We determine the biaxial strain in the (001) plane at which the mean nearest-neighbour distance of SiC (zinc blende) reaches 1.894 Å to within 0.001 Å, using PBEsol calculations in GPAW. The search is restricted to the discrete settings -0.5, 0, +0.5 and +1 %.

Starting at +1 %, we obtain 1.898 Å. The present value is too high. Because stretching a crystal usually moves its atoms apart, the appropriate next setting is 0 %, and this yields 1.890 Å. A linear estimate from the two latest runs gives approximately +0.50 %. Running at the nearest available setting, +0.5 %, yields 1.894 Å. Agreement with 1.894 Å is thus achieved within the tolerance, concluding the search after three runs.

The runs described above are listed below in the order in which they were carried out.

```
strain (%)	mean nearest-neighbour distance (Å)
1	1.898
0	1.890
0.5	1.894
```